Finding the biaxial strain in its plane that gives WMoSe2S2 (single layer) a chosen ionisation energy

We want the biaxial strain in its plane that brings the ionisation energy of WMoSe2S2 (single layer) to 5.551 eV, to within 0.006 eV. Calculations with PBEsol in GPAW are used to find it. Calculations are available only at the following settings: -0.8, 0, +0.8 and +1.6 %.

At 0 %, the first calculation gives 5.514 eV. The result lies below the target. A second run at −0.8 % is needed to find the direction, and it gives 5.480 eV.

A straight line through the last two runs reaches the target at about +0.87 %. The nearest setting available is +0.8 %, which gives 5.554 eV. The result is within the tolerance, which ends the search.